The search covers 12 crystals of space group Cm, looking for a minimum direct gap of 1.18 eV with a tolerance of 0.10 eV. Each candidate is calculated separately with PBEsol in GPAW.

The search can draw on the mean atomic mass, which is known for every candidate:

| candidate | mean atomic mass (u) |
|---|---|
| Al6Sb5As | 70 |
| GeB12C2 | 15 |
| Ba4Y2ScGaSe10 | 91 |
| Ba4Y2ScInSe10 | 93 |
| Sc2Cd3SnO8 | 48 |
| Ba4Y2ScAlSe10 | 88 |
| Ca4IBr7 | 71 |
| KPH2SO3 | 19 |
| Sc2HfSiO7 | 37 |
| Cd5PbTeSe5 | 108 |
| LaYSc2O6 | 41 |
| Hf2Pt2SeS7 | 88 |

For crystals of space group Cm, earlier results link a higher mean atomic mass with a smaller minimum direct gap in most cases, which indicates where to look next.

The search opens with Ca4IBr7, at 3.90 eV.

A value that is too high calls for a higher mean atomic mass, so Cd5PbTeSe5, whose mean atomic mass is 108 u, is calculated next, giving 1.20 eV.

This is the crystal sought, and the search ends.